At which pressure does the density of IrO2 (rutile) come to 11.854 g/cm³, within 0.010 g/cm³? This is determined below with PET-OMAD-S in UPET. The settings considered here are restricted to 0, 1.5, 3 and 6 GPa.

The search is begun at 0 GPa, where 11.792 g/cm³ is found.

It is known that pressure raises the density. With the current value too low, the calculation was therefore repeated at 1.5 GPa, which yielded 11.855 g/cm³. With this value, the target of 11.854 g/cm³ is met within the tolerance, so the search was ended after two runs.